Matching a target elastic constant C13 within crystals that contain hafnium

We ask which of 11 crystals that contain hafnium has an elastic constant C13 of 82.3 GPa, within 4.0 GPa, and calculate the elastic constant C13 one candidate at a time with PBE in VASP 6.6.1.

The following table collects the mean nearest-neighbour distance of the candidates, taken from earlier calculations.

| candidate | mean nearest-neighbour distance (Å) |
|---|---|
| ZrHfSi2 (P4/mmm) | 2.6873 |
| HfWC (P3m1) | 2.1907 |
| ZrHfGeO6 (P3m1) | 2.1241 |
| HfSiO4 (I4_1/amd) | 1.7203 |
| HfAlC2 (P4/mmm) | 2.2401 |
| HfCdO3 (R32) | 2.1231 |
| HfZnO3 (R3c) | 2.0175 |
| CaHfS3 (R32) | 2.5993 |
| Hf2Sn2PI (P4mm) | 2.8801 |
| Hf2TiC3 (I4/mmm) | 2.2276 |
| Hf3BC2 (I4/mmm) | 2.3032 |

The search draws on earlier results for crystals that contain hafnium, in which the elastic constant C13 is mostly lower where the mean nearest-neighbour distance is larger.

The search starts with ZrHfSi2 and yields 38.1 GPa. Since the value lies below the target, we choose a smaller mean nearest-neighbour distance and calculate Hf3BC2 (2.3032 Å), which gives 92.7 GPa. Too high. The next candidate, CaHfS3, has a larger mean nearest-neighbour distance (2.5993 Å) and yields 50.0 GPa. The screening stops at this point. For the target of 82.3 GPa, the results so far and the guiding rule call for a mean nearest-neighbour distance between 2.3032 Å and 2.5993 Å. None of the candidates still untried lies in that interval. Of the crystals computed, Hf3BC2 comes closest, with 92.7 GPa.